Using PBE+D3(BJ) in GPAW, we search for the pressure at which the mean nearest-neighbour distance of W4Te3S5 (Pm) comes to 2.4790 Å, allowing a deviation of 0.0007 Å. We can run the calculation only at 0, 1, 2, 3 and 4 GPa.

At 4 GPa, the starting point, the calculation yields 2.4743 Å. The value so far is too low. Since pressure usually brings the atoms closer together, the next run moves to 3 GPa, which gives 2.4776 Å. We continue in the same direction, since the last step does not go far enough, and run at 2 GPa. This gives 2.4809 Å. The target 2.4790 Å falls between the results for 2 GPa and 3 GPa, which neighbour each other among the settings. Since neither result lies within the tolerance, the search ends with 3 GPa as the closest setting, at 2.4776 Å. A straight line between the two results reaches the target near 2.6 GPa.

The table that follows records each of these runs, arranged in the order in which they took place.

| pressure (GPa) | mean nearest-neighbour distance (Å) |
|---|---|
| 4 | 2.4743 |
| 3 | 2.4776 |
| 2 | 2.4809 |